This search looks for the biaxial strain in the (001) plane that gives AlGa5P6 (Pm) a mean nearest-neighbour distance of 2.3594 Å, within 0.0020 Å. All runs use PET-OMat-S in UPET 0.3.1. The available settings are -3, -1.5, 0, +1.5 and +3 %. No others can be run.

Starting point: 0 %. Result: 2.3826 Å. Stretching a crystal usually moves its atoms apart. The value so far is too high. So -3 % is tried next. It gives 2.3380 Å.

By a straight line through the last two results, the target lies near -1.6 %. -1.5 % is the closest setting available. It yields 2.3600 Å. This is within the tolerance. The search ends here.